Here it is shown how the biaxial strain in the (110) plane can be found at which the mean nearest-neighbour distance of K2SnBr6 (Fm-3m) equals 2.927 Å to within 0.001 Å. Each run is a calculation with RPBE in SIESTA. Runs are restricted to a fixed set of settings, namely -1.5, -1, -0.5 and 0 %.

To begin with, a calculation is made at 0 %. It gives 2.943 Å. So far the result is too high. It is known that stretching a crystal usually moves its atoms apart. Accordingly, -0.5 % is tried next, and 2.938 Å is obtained.

If a straight line is drawn through the last two results, the target is reached at about -1.60 %. The run is made at the nearest available setting, -1.5 %, and gives 2.927 Å. This is within the tolerance, so the search is complete.